Using VASP 6.6.1 with PBEsol, we searched for the biaxial strain in the (001) plane that brought the mean nearest-neighbour distance of Si7Ge (P-43m) to 2.337 Å, within a tolerance of 0.002 Å. Only the settings -2.4, -1.2, 0, +1.2 and +2.4 % were available for the calculations.

We started at 0 % and obtained 2.361 Å. It is known that stretching a crystal usually moves its atoms apart. As the current value was too high, −2.4 % was tried next and yielded 2.338 Å. This value fell within the tolerance, so the search was concluded after two runs.